## Target uniaxial stress of Sr3HfTi2O9 (P4/mmm) and the corresponding strain along [001] under uniaxial stress

For Sr3HfTi2O9 (P4/mmm), the strain along [001] under uniaxial stress that brings the uniaxial stress to -7.6 GPa within 0.7 GPa was sought through calculations with SevenNet-0 in SevenNet 0.13.0. Only the values -2.4, -1.2, +1.2 and +2.4 % can be sampled in the calculations.

A first run was made at -1.2 % and gave -3.4 GPa. The result up to this point was too high. This, together with the fact that more stretching needs more tensile stress, led to -2.4 % being calculated next, and -7.3 GPa was obtained. As this falls within the tolerance, no further settings were examined.